The goal is the biaxial strain in the (001) plane that brings the mean nearest-neighbour distance of AlGa5As6 (C222) to 2.485 Å, within 0.002 Å. We calculate with GFN1-xTB in tblite 0.8.0. The data set contains runs at -2, -1, 0, +1 and +2 % only.

At 0 %, the first calculation yields 2.468 Å. The current value is too low, and stretching a crystal usually moves its atoms apart. The search therefore continues with +1 %, where it finds 2.476 Å. A straight line through the two latest runs hits the target at roughly +2.1 %. At +2 %, the nearest available setting, the result is 2.484 Å. The target, 2.485 Å, is reached within the tolerance, and the search stops.